For BN (single layer), the share of B replaced by Al is sought at which the ionisation energy equals 6.56 eV within a tolerance of 0.03 eV. The calculations use HSE06 in Quantum ESPRESSO 7.5. The structures used here are those obtained earlier by relaxation with PBEsol. At settings other than 0, 25, 50, 75 and 100 %, no runs could be done.

A first run is made at 75 %. It gives 6.06 eV. The result falls short of the target, and one run alone does not show which way the setting should change. A second run at 25 % gives 6.32 eV.

The change was in the right direction but insufficient, so the setting is moved further to 0 %. This gives 6.56 eV. The result therefore agrees with the target of 6.56 eV within the tolerance, and no further run is needed.